Finding the biaxial strain in the (100) plane that gives TaW3O8 (Pmmm) the volume per atom we want

Here we're looking for the biaxial strain in the (100) plane that gives TaW3O8 (Pmmm) a volume per atom of 11.242 Å³, within 0.010 Å³. The calculations are done with PBE in GPAW. Keep in mind that the choices are -2.25, -1.5, -0.75 and 0 %. We can't do a run at any other setting.

The first run, at 0 %, gives 11.442 Å³.

The value so far is too high, and we know that stretching a crystal usually gives it more volume. That points us to -0.75 %, which gives 11.335 Å³.

The linear estimate from the last two runs puts the target at about -1.40 %. At -1.5 %, the nearest option, we get 11.240 Å³.

This is close enough to 11.242 Å³, within the tolerance, so the search is done after three runs.

Putting all of those runs in one place, in order, gives the following table.

```
strain (%)	volume per atom (Å³)
0	11.442
-0.75	11.335
-1.5	11.240
```